Here we search for the biaxial strain in the (001) plane that gives BaPt2S3 (P4_12_12) a volume per atom of 23.132 Å³, to within 0.040 Å³. The calculations are done with PET-OMAD-S, using UPET. We cannot choose any setting we like here. The only ones we can run are -1.6, -0.8, 0, +0.8 and +1.6 %.

Our first calculation is at 0 %, and the result is 23.356 Å³. Let us use what we know from physics. The current value is too high, and stretching a crystal usually gives it more volume. That points us toward -0.8 %, and the calculation gives 23.147 Å³. We have reached 23.132 Å³ within the tolerance, and the search ends here.